We search 11 crystals that contain palladium for a transverse speed of sound of 2.726 km/s, within 0.040 km/s, running r2SCAN in the unnamed code for one candidate at a time. Earlier calculations give the following values of volume per atom for the candidates:

```
candidate              volume per atom (Å³)
PdPt3Te7Se (P1)                       23.94
Cr2Pd3Pt3 (Fmmm)                      14.71
MnPdSb (half-Heusler)                 19.92
CrPdPt3 (Cm)                          14.95
PdIr3 (Cu3Au type)                    14.35
ThPd2Ge2 (I4/mmm)                     18.92
CuPdSn2 (P-3m1)                       19.33
GaPd5P (P4/mmm)                       14.75
Pd3PtSe8 (R-3)                        20.18
FeNiPd2 (P4/mmm)                      13.27
VPdPt (Pmmm)                          14.24
```

The choice is guided by earlier results for crystals that contain palladium, where a larger volume per atom mostly went along with a lower transverse speed of sound.

1. The first candidate is GaPd5P, with a transverse speed of sound of 2.590 km/s.
2. The result is below the target, which points to a crystal with a smaller volume per atom. For FeNiPd2, with a volume per atom of 13.27 Å³, the value obtained is 2.784 km/s.
3. Following a straight line through the last two points, we look for a volume per atom near 13.71 Å³. That leads to VPdPt (14.24 Å³), with a result of 2.710 km/s.

The result is close enough to 2.726 km/s, so we have found the crystal we were after.